At what strain along [001] under uniaxial stress does the volume per atom of HfPtSe4 (P2/m) reach 22.420 Å³, within 0.010 Å³? We answer this with PBE+D3(BJ) calculations in GPAW. The settings open to us are limited to 0, +0.5, +1 and +1.5 %.

The first run, at 0 %, gives 22.397 Å³. Stretching a crystal usually gives it more volume, as is well established. With the value too low, the search moves to +0.5 % and obtains 22.453 Å³. 22.420 Å³ falls between the results for 0 % and +0.5 %, two adjacent settings, but neither result is within the tolerance, so no setting qualifies. The best is 0 %, with 22.397 Å³. A straight line between them meets the target at roughly +0.21 %.